# Picking a crystal by its Young's modulus: a look at crystals of space group Cm

Here the goal is a Young's modulus of 107.2 GPa, to within 10.0 GPa, and the candidates are 13 crystals of space group Cm. Using PET-MAD-S 1.6 in UPET 0.3.1, we calculate them one at a time.

The mean nearest-neighbour distance of every candidate is known from previous calculations. Here they are:

```
candidate	mean nearest-neighbour distance (Å)
Ga6As3P2N	2.25
Si3PbC4	1.93
TaNbAsN	2.35
Zn6Se5S	2.42
Al3Ga3As2P4	2.38
Mg4Te2SeS	2.58
Al2GaIn2As5	2.49
In8AsN7	2.19
Ge2Pb2TeSe3	2.73
Ti2RuWO8	1.88
HfNb2MoN4	2.18
HfTi2VSi8	2.48
Hg4TeSe3	2.70
```

Previous results give us a rule of thumb for crystals of space group Cm. When their mean nearest-neighbour distance is larger, their Young's modulus is mostly lower, and this guides the choice.

Al2GaIn2As5 goes first, and its Young's modulus comes out at 85.7 GPa. That is too low, so the next pick has a smaller mean nearest-neighbour distance: Zn6Se5S, at 2.42 Å. It gives 76.0 GPa. Zn6Se5S breaks the rule of thumb. Its result lies further from the target, which shows that the mean nearest-neighbour distance alone does not decide the outcome. Since the value falls short, we look for a smaller mean nearest-neighbour distance and choose TaNbAsN, with 2.35 Å. Its result is 351.3 GPa. A straight line through the last two results puts the target at a mean nearest-neighbour distance of about 2.41 Å. Of the crystals left, Al3Ga3As2P4 comes closest, at 2.38 Å, and it gives 112.3 GPa. This crystal fits the target of 107.2 GPa, and the search ends here.